### Looking through crystals that contain sulfur for a given mean nearest-neighbour distance

Among 10 crystals that contain sulfur, we want the one that reaches a mean nearest-neighbour distance of 2.881 Å, within 0.020 Å. We compute the mean nearest-neighbour distance with PET-OMat-S in UPET, one crystal after another.

We already know the mean atomic mass of every candidate, so we list it here:

```
candidate             mean atomic mass (u)
CaSnS2 (Cmmm)                        55.73
MgZn4S5 (Imm2)                       44.61
Mg3Cu3SeS5 (P3m1)                    41.90
CaZnCdS3 (P3m1)                      52.34
NaLiS (half-Heusler)                 20.66
Y2NiSnS6 (P-6m2)                     54.76
NaDyS2 (R-3m)                        62.40
Cd2HgSe2S (P3m1)                    102.57
Hg3Pb3Se4S2 (P4mm)                  133.61
Cd5Se4S (R3m)                        91.00
```

Earlier results for crystals that contain sulfur show that those with a higher mean atomic mass mostly have a larger mean nearest-neighbour distance. We use that to pick which candidate to try.

The first candidate is NaLiS, which gives 2.680 Å. Since we're below the target, we try CaSnS2, with its higher mean atomic mass of 55.73 u. It gives 2.893 Å. So this is the crystal we are looking for, and we stop after two runs.